### Finding a crystal with a given ionisation energy among films with (010) faces

Which of 11 films with (010) faces has an ionisation energy of 5.83 eV, within 0.03 eV? We calculate the ionisation energy one candidate at a time with r2SCAN in GPAW 26.7.0. Prior to these calculations, each structure was relaxed using PBE.

The table below lists the band gap for each candidate, as known from earlier calculations.

| candidate | crystal structure | film | band gap (eV) |
|---|---|---|---|
| Al2GaAsP2(010) | Imm2 | 17.8 Å | 1.319 |
| Al2Ga2InAs5(010) | Cm | 6.2 Å | 0.660 |
| AlGa5As6(010) | Cm | 18.3 Å | 1.211 |
| AlIn4As5(010) | Cm | 6.5 Å | 0.743 |
| GaInS3(010) | Cm | 7.7 Å | 2.313 |
| GaAlP2(010) | Pmc2_1 | 6.7 Å | 1.887 |
| In4SbAsP2(010) | Cm | 4.4 Å | 1.825 |
| AlGa2N3(010) | Imm2 | 4.8 Å | 1.632 |
| Cu2SnS3(010) | Cc | 5.8 Å | 0.231 |
| SiGe3Sn2(010) | Cm | 8.5 Å, H-capped | 1.226 |
| B5P3N2(010) | Imm2 | 14.8 Å | 0.186 |

The choice is guided by earlier results for films with (010) faces: where the band gap is larger, the ionisation energy is mostly higher as well.

Starting from AlGa2N3(010), the calculated ionisation energy is 5.60 eV. Below target, so we choose a larger band gap. GaAlP2(010) (1.887 eV) gives 5.85 eV. The search is therefore over: this crystal meets 5.83 eV.